**Search among crystals that contain tin for a target formation energy**

The aim of this search is a formation energy of -1.95 eV/atom within 0.09 eV/atom among 12 crystals that contain tin. The formation energy of each candidate was calculated individually with PBEsol in VASP 6.6.1.

For reference, the candidates and their mean nearest-neighbour distance, known from earlier calculations, are:

| candidate | structure | mean nearest-neighbour distance (Å) |
|---|---|---|
| Sn7C | Cm | 2.530 |
| InAg6Sn | P4/mmm | 2.932 |
| Mg4Cu4Sn3Sb | P-43m | 2.662 |
| Ba4TiSn3S12 | I4mm | 2.541 |
| SiSn3O8 | P2 | 1.901 |
| SiGeSnPb5 | P222 | 2.779 |
| SiGeSn2O8 | Cmm2 | 1.874 |
| GdYPt2Sn2 | R3m | 2.839 |
| ZnSi2SnO7 | C2 | 1.704 |
| Ta4SnPbC4 | P3m1 | 2.165 |
| HfSnSe4 | Imma | 2.674 |
| InAuSn2 | P4mm | 3.045 |

To choose among the candidates, I relied on earlier results for crystals that contain tin: in these, the formation energy is mostly higher where the mean nearest-neighbour distance is larger. The formation energy of InAg6Sn, the first candidate, is -0.04 eV/atom. Since the result exceeds the target, the next candidate has a smaller mean nearest-neighbour distance. I took Ta4SnPbC4 (2.165 Å) and obtained 0.20 eV/atom. The result for Ta4SnPbC4 moved away from the target, contrary to the rule of thumb, so the mean nearest-neighbour distance is clearly not the only factor. I continued the search from here. To bring the result down, I turned to SiGeSn2O8, which has a smaller mean nearest-neighbour distance of 1.874 Å. Its result is -1.97 eV/atom. The search therefore ends here, with this crystal as the one sought.